There are 12 crystals of space group Cm to choose from. We want one with a volume per atom of 15.80 Å³, give or take 0.50 Å³. We calculate one candidate at a time with rVV10 in the unnamed plane-wave code.

For each candidate, the mean atomic mass is known in advance. The values are listed here.

```
candidate      mean atomic mass (u)
Si5Ge2C5                       28.8
Ga3BiTe2Se4                    98.9
GaIn5Se6                       93.1
GeSb2Te2Se2                   104.2
W3MoTeSe7                     110.7
ReSnSe2S2                      87.8
TaMoSe4                        98.8
GeSn2Sb6Te9S3                 108.8
WPbSe2S2                      102.2
Mo4Te5S3                       93.2
W2Mo2TeSe7                    103.3
Li3AlGa2Se3S3                  43.4
```

The choice was guided by earlier results for crystals of space group Cm. In that group, those with a higher mean atomic mass mostly have a larger volume per atom.

1. Our first candidate is GaIn5Se6, with a calculated volume per atom of 29.80 Å³.
2. Since the result is too high, we look for a lower mean atomic mass. Si5Ge2C5 has 28.8 u. Its result is 16.04 Å³.

It meets the target within the tolerance. The search needed two runs to find this crystal.